Target: a band gap of 6.082 eV for LiBr (rock salt), within 0.010 eV, to be reached by adjusting the pressure. Runs use r2SCAN in VASP 6.6.1. Calculations are available at 0, 0.5, 1 and 1.5 GPa and at no other settings.

Starting at 0 GPa: 5.992 eV. Since the first run was at the end of the range and already came out too low, the search can move in one direction only. 1 GPa gives 6.157 eV. A straight line through the last two runs reaches the target at about 0.55 GPa. The nearest available setting is 0.5 GPa, which gives 6.083 eV. This is within the tolerance, so the search ends.